Finding the pressure that gives BaTiO3 (R3m) a chosen minimum direct gap

Our target is a minimum direct gap of 3.5 eV for BaTiO3 (R3m), within 0.1 eV. We vary the pressure and calculate each setting with r2SCAN in Quantum ESPRESSO 7.5. Before these calculations, we relax the crystal structures with PBE. The answer has to come from a fixed set of settings, because runs are possible only at 0, 5, 10 and 15 GPa.

At 10 GPa, our first run yields 2.8 eV. The result is below the target. To find the direction, we run at 0 GPa as well, and obtain 3.5 eV. That value lies close enough to the target, 3.5 eV, and we stop after two runs.